The question is which pressure brings the density of AlRh (CsCl type) to 8.516 g/cm³, within 0.020 g/cm³. Each run uses PBEsol in Quantum ESPRESSO 7.5. Runs can be made at 0, 2.5, 5, 7.5 and 10 GPa and at no other settings.

At 10 GPa, the result is 8.569 g/cm³.

It is known that pressure raises the density. With the current value too high, the next setting is 7.5 GPa, giving 8.482 g/cm³.

The target of 8.516 g/cm³ lies between the results for 7.5 GPa and 10 GPa, the two neighbouring settings, and is matched by neither within tolerance, so no setting is found. 7.5 GPa is closest, with 8.482 g/cm³. A linear estimate between them gives about 8.5 GPa.